## Finding the pressure that gives NbMoSeS3 (P3m1) a target lattice parameter c

At which pressure does the lattice parameter c of NbMoSeS3 (P3m1) reach 12.3297 Å, within 0.0200 Å? We answer this with rev-vdW-DF2 calculations in CP2K. We can only run the calculation at the following settings: 0, 0.5, 1, 1.5 and 2 GPa.

The first run, at 0 GPa, gives 12.4999 Å. So far the result is too high. We know that pressure usually shortens the lattice parameters, and this tells us which side to move to. The next setting is 0.5 GPa, and it gives 12.4043 Å.

Fitting a straight line through the last two results gives about 0.89 GPa. The next run is at 1 GPa, as close as we can get, and it gives 12.3220 Å. With this, we are within the tolerance of the target, and no further runs are needed.